The question was at which share of Zn replaced by Cd the lattice parameter a of MgZn3O4 (Amm2) reaches 3.26 Å, within 0.01 Å. We answered it with PBEsol calculations in VASP. Runs were only possible at 0, 33.3, 66.7 and 100 %.

A first run was made at 100 % and gave 3.51 Å. After the first run at the end of the range gave too high a value, the only settings left were on one side of it. We ran 33.3 % next. The result was 3.32 Å.

A linear estimate from the last two runs gave about 12 %. At 0 %, the nearest available setting, the result was 3.26 Å. That result met the target of 3.26 Å, and no further runs were made.